### Finding a match in band gap among crystals of space group R3m

Among 13 crystals of space group R3m, I looked for one with a band gap of 1.35 eV, give or take 0.06 eV. Each candidate was calculated separately with r2SCAN+rVV10 in VASP 6.6.1. For the geometries, I used structures that had already been relaxed with PBEsol, a different method.

These are the candidates, along with their mean atomic mass, which is already known:

| candidate | mean atomic mass (u) |
|---|---|
| TiSi2N4 | 23 |
| ZnHgSeS | 94 |
| CdPbTeSe | 132 |
| YInTeSe | 103 |
| Ga3InP4 | 56 |
| NiAgSbCl | 81 |
| AlAgAu | 111 |
| GaTlAsP | 95 |
| Au2IBr | 150 |
| Al3In2N5 | 38 |
| ZrSi3C4 | 28 |
| BiFeO3 | 63 |
| HfTiN2 | 64 |

Among crystals of space group R3m, the earlier data show mean atomic mass and band gap mostly moving in opposite directions: a higher mean atomic mass usually means a smaller band gap. The choice of candidates follows that.

I started with GaTlAsP, which gives 0.00 eV. Too low means going to a lower mean atomic mass. For ZrSi3C4 (mean atomic mass 28 u) the result is 1.31 eV. It's within the tolerance, so this is the one. Total: two runs.